### Net spin moment per atom across films with (010) faces: a screening study

Among 11 films with (010) faces, the search is for one with a net spin moment per atom of 0.61 μB within 0.05 μB, using PBEsol calculations in Quantum ESPRESSO, one candidate at a time.

From earlier calculations, the densities of states near the Fermi level of the candidates are as follows.

| candidate | crystal structure | film | DOS within 0.2 eV of the Fermi level (states/eV per atom) |
|---|---|---|---|
| NbVO4(010) | Pmma | 3.9 Å | 0.291 |
| AlFeCo2(010) | – | 8 Å, Al at the surface | 0.927 |
| CrFeAs2(010) | Pmc2_1 | 6.0 Å | 0.831 |
| Li2VMoO4(010) | C2/m | 6.9 Å | 0.250 |
| MnMo(010) | Cmmm | 8.5 Å | 1.115 |
| Fe3Co2(010) | Fmmm | 7.9 Å | 1.067 |
| TiRuO4(010) | Cmmm | 9.9 Å | 0.534 |
| Zr2Ti2CrN5(010) | Immm | 8.7 Å | 0.375 |
| NiCuRu(010) | Imm2 | 9.0 Å | 1.368 |
| Co4SiGe(010) | P2_1/m | 7.4 Å | 1.054 |
| Co3B2C(010) | – | 11 Å, C at the surface | 0.636 |

Guiding the choice is a trend seen in earlier results for films with (010) faces, where a higher density of states near the Fermi level mostly goes with a larger net spin moment per atom.

The first candidate is TiRuO4(010), with a net spin moment per atom of 0.18 μB. This is too low, so a crystal with a higher density of states near the Fermi level is next: CrFeAs2(010), with 0.831 states/eV per atom. It gives 0.59 μB. That value lies close enough to 0.61 μB, and this crystal ends the search after two runs.